Problem: from 11 crystals of space group Pm, find a crystal with a maximum zone-centre phonon frequency without LO shift of 330 cm⁻¹ (tolerance 7 cm⁻¹). The maximum zone-centre phonon frequency without LO shift is computed with Stillinger-Weber in LAMMPS for one candidate at a time. Values of bulk modulus, known from earlier calculations, are as follows for each candidate.

| candidate | bulk modulus (GPa) |
|---|---|
| Zn2Cd2TeSe3 | 60.24 |
| Cd2Hg2Te3S | 47.57 |
| ZnCd2HgSe4 | 56.64 |
| Zn2Hg2Te3S | 56.51 |
| ZnCd2HgS4 | 65.55 |
| Zn3CdSeS3 | 76.59 |
| Hg4Se3S | 55.36 |
| Zn2Hg2Te3Se | 51.77 |
| Zn2Cd2Se3S | 65.00 |
| Zn3HgSeS3 | 75.41 |
| ZnCd2HgTe4 | 45.18 |

For crystals of space group Pm, earlier results indicate that a higher bulk modulus mostly goes with a higher maximum zone-centre phonon frequency without LO shift. The search uses this relation.

The first candidate is ZnCd2HgTe4. Its maximum zone-centre phonon frequency without LO shift comes out as 256 cm⁻¹. The last value is too low. Choosing a higher bulk modulus leads to Zn2Hg2Te3S, with a bulk modulus of 56.51 GPa, which gives 393 cm⁻¹. The last two points, taken on a straight line, give about 51.30 GPa as the bulk modulus for the target. The nearest remaining crystal is Zn2Hg2Te3Se, at 51.77 GPa, and it yields 282 cm⁻¹. Joining the last two results by a straight line gives a bulk modulus of about 53.82 GPa for the target. Among those left, Hg4Se3S is closest, at 55.36 GPa, and it gives 332 cm⁻¹. Since this value is within the tolerance of the target, the crystal is the one sought, found after four runs.